## Reaching a chosen mean nearest-neighbour distance in ZnCdCl4 (single layer) by adjusting biaxial strain in its plane

The question here concerns ZnCdCl4 (single layer): what biaxial strain in its plane brings its mean nearest-neighbour distance to 2.5396 Å, give or take 0.0007 Å? Calculations with PBE, carried out in GPAW 26.7.0, provide the answer. Runs can be made at 0, +0.5, +1 and +2 %, but not at values in between or beyond these.

At 0 %, the initial run gives a value of 2.5249 Å. The result up to this point is too low. It is known that stretching a crystal usually moves its atoms apart, so the setting has to be shifted accordingly, and with +0.5 % the calculation gives 2.5285 Å. If the last two results are joined by a straight line, the target falls at about +2.04 %. The closest setting on offer is +2 %, which gives 2.5399 Å. The run at +2 % gives 2.5399 Å, which meets the target of 2.5396 Å. In total, three runs were needed.